The question here is which of 10 crystals that contain phosphorus has a maximum zone-centre phonon frequency without LO shift of 994.3 cm⁻¹, within 30.0 cm⁻¹. The maximum zone-centre phonon frequency without LO shift is calculated one candidate at a time with BLYP in SIESTA. The mean atomic mass of each candidate is already known and is listed in the following table.

```
candidate  structure  mean atomic mass (u)
Li4CdP2         R-3m                 28.87
LiMgP         P4/nmm                 20.74
Al4AsP3          R3m                 34.47
Al2PN           P3m1                 24.74
Sc2PI3        P4/mmm                 83.60
B3PN2           Imm2                 15.24
Zn2PCl         P-4m2                 49.30
AlB2PN2         P3m1                 17.93
MoP          WC type                 63.46
CaZrP2          R-3m                 48.31
```

Among crystals that contain phosphorus, a higher mean atomic mass has mostly gone together with a lower maximum zone-centre phonon frequency without LO shift in earlier results. The search uses this as a guide.

A first calculation, for Li4CdP2, yields 405.3 cm⁻¹.

That is below the target, so we choose B3PN2, whose mean atomic mass of 15.24 u is lower. It gives 982.0 cm⁻¹.

This crystal is the one sought, and the search ends with two runs in total.